We want the biaxial strain in the (001) plane at which MgZnW2O8 (P2) has a volume per atom of 11.823 Å³, give or take 0.020 Å³. I used PBE in VASP to find it. I can only run it at 0, +1, +2 and +3 %.

The first run, at 0 %, gives 11.370 Å³.
Right now the value is too low. Since stretching a crystal usually gives it more volume, I moved to +1 %. The value there is 11.516 Å³.
Drawing a straight line through the last two points puts the target near +3.1 %. The nearest setting I can use is +3 %. It gives 11.820 Å³.
That is within the tolerance, so the search stops here.